A search among crystals that contain titanium for a given maximum zone-centre phonon frequency without LO shift

The question is which of the 14 crystals that contain titanium reaches a maximum zone-centre phonon frequency without LO shift of 780.60 cm⁻¹ within 10.00 cm⁻¹. Each candidate gets its own calculation with CHGNet 0.3.0 in the chgnet package. Earlier calculations provide the mean nearest-neighbour distance of every candidate. The table shows them.

| candidate | structure | mean nearest-neighbour distance (Å) |
|---|---|---|
| Li2TiWO6 | Pmm2 | 1.8604 |
| Ti2MnSnO6 | R3 | 1.9843 |
| HfTiMo2O8 | P2/m | 2.0280 |
| PbTiO3 | Amm2 | 1.9884 |
| TiSi | rock salt | 2.5246 |
| La2TiMnO6 | P4/mmm | 2.1224 |
| NaLaTiTaO6 | F-43m | 2.1454 |
| TiSiO4 | Cmmm | 1.8324 |
| Ti3CN2 | P-3m1 | 2.1257 |
| TiW | Cmmm | 2.7314 |
| TiWO5 | Amm2 | 1.9102 |
| Sr2TiCoO6 | P4/mmm | 2.0973 |
| Li2TiCoO4 | C2/m | 2.0306 |
| TiWO5 | Pmma | 1.9043 |

Among crystals that contain titanium, those with a larger mean nearest-neighbour distance mostly have a lower maximum zone-centre phonon frequency without LO shift. Earlier results show this. The search uses it. Sr2TiCoO6 goes first and gives 603.95 cm⁻¹. The result lies below the target. Next is Li2TiWO6, with a smaller mean nearest-neighbour distance of 1.8604 Å. It gives 814.52 cm⁻¹. A straight line through the last two results puts the target at a mean nearest-neighbour distance of about 1.8986 Å. Of the candidates left, TiWO5 (Pmma) is closest, at 1.9043 Å. It gives 816.07 cm⁻¹. This is a step away from the target, contrary to the rule of thumb. The mean nearest-neighbour distance of TiWO5 (Pmma) did not predict it well. The search continues. Being too high, this pointed to a crystal with a larger mean nearest-neighbour distance. The choice was Ti2MnSnO6, with 1.9843 Å, and it gave 682.91 cm⁻¹. The linear estimate from the last two results is a mean nearest-neighbour distance of about 1.9256 Å. Among the remaining candidates, TiWO5 (Amm2) is nearest, with 1.9102 Å. The result is 777.75 cm⁻¹. This crystal is the one sought. No further candidates need checking.